Target: a mean nearest-neighbour distance of 2.3193 Å for Cs2CuSbF6 (P4/mmm), within 0.0030 Å. The setting varied is pressure, and each run uses PBEsol in Quantum ESPRESSO. The available settings are limited to 0, 2.5, 5 and 10 GPa.

Starting at 0 GPa gives 2.3305 Å.
The value so far is too high. Since pressure usually brings the atoms closer together, the next setting is 5 GPa, which gives 2.3098 Å.
A linear estimate from the last two runs puts the target near 2.7 GPa. The closest setting available, 2.5 GPa, gives 2.3211 Å.
That is close enough to 2.3193 Å, and the search finishes here.